Among 13 crystals that contain sodium, the one with a Debye temperature of 307 K is to be found, to within 7 K. The candidates are calculated one at a time in GPAW with PBE.

From earlier calculations, the mean nearest-neighbour distance is already available for every candidate. These values are shown below.

| candidate | mean nearest-neighbour distance (Å) |
|---|---|
| NaScTeS (R3m) | 2.78 |
| Na3AsSe4 (P-42_1c) | 2.61 |
| Na3BrCl2 (P-6m2) | 2.89 |
| NaSrIn3P4 (P-43m) | 2.68 |
| NaBi (P4/mmm) | 3.45 |
| NaLiTe (P4/nmm) | 2.93 |
| KNaGeF6 (F-43m) | 2.01 |
| NaAgTe (P4/nmm) | 3.03 |
| NaBeAs (P6_3/mmc) | 2.53 |
| NaInF4 (R-3m) | 2.20 |
| NaBr (rock salt) | 3.02 |
| Na3P (P6_3/mmc) | 2.89 |
| NaLi5CdCl8 (Immm) | 2.62 |

Among crystals that contain sodium, a larger mean nearest-neighbour distance has mostly been found together with a lower Debye temperature in earlier results. The search is guided by this rule.

The first candidate is NaBi, for which a Debye temperature of 163 K is obtained. A smaller mean nearest-neighbour distance should bring the value up, so NaScTeS is chosen, with 2.78 Å. Its result is 293 K. From the last two results, a straight line suggests a mean nearest-neighbour distance of about 2.71 Å. The candidate closest to this is NaSrIn3P4, with 2.68 Å, and a value of 206 K is found. With NaSrIn3P4, the search has moved away from the target, contrary to the rule of thumb. Mean nearest-neighbour distance is thus only a rough guide, and further candidates are tried. A smaller mean nearest-neighbour distance should bring the value up, so NaInF4 is chosen, with 2.20 Å. Its result is 310 K. Since the result is close enough to the target, 307 K, this crystal is taken as the answer.